Locating a wanted effective hole mass among crystals that contain zinc

The task in this entry is to find, among 11 crystals that contain zinc, one whose effective hole mass is 0.22 mₑ within 0.02 mₑ. Each candidate is calculated separately with PBEsol in GPAW.

From earlier calculations, the candidates have the minimum direct gaps shown here.

| candidate | structure | minimum direct gap (eV) |
|---|---|---|
| ZnBeTeS | Cm | 1.79 |
| ZrZnBr6 | R-3 | 2.14 |
| MgZnSnSe4 | I-4 | 1.19 |
| CaZnSeS | P3m1 | 1.76 |
| MgZn4CdO6 | C2 | 0.70 |
| Zn2Cd4Se5S | P3m1 | 0.59 |
| TiZnO3 | R-3c | 2.49 |
| Mg2ZnHgTe4 | Cm | 0.94 |
| HfZnP2 | R3m | 1.43 |
| ZnBeTe2 | P3m1 | 1.95 |
| NbZn2BiN4 | Pm | 1.08 |

Among crystals that contain zinc, a larger minimum direct gap has mostly gone with a larger effective hole mass in earlier results. I let this guide which candidate to try.

Beginning with ZrZnBr6, I get 0.67 mₑ.

The value exceeds the target. Next comes MgZnSnSe4, with a smaller minimum direct gap of 1.19 eV, and it gives 0.39 mₑ.

On a straight line through the last two results the target lies at a minimum direct gap of about 0.61 eV, so I go to Zn2Cd4Se5S, which comes nearest among the rest at 0.59 eV. It yields 0.23 mₑ.

The search is complete after three runs, since this is the crystal sought.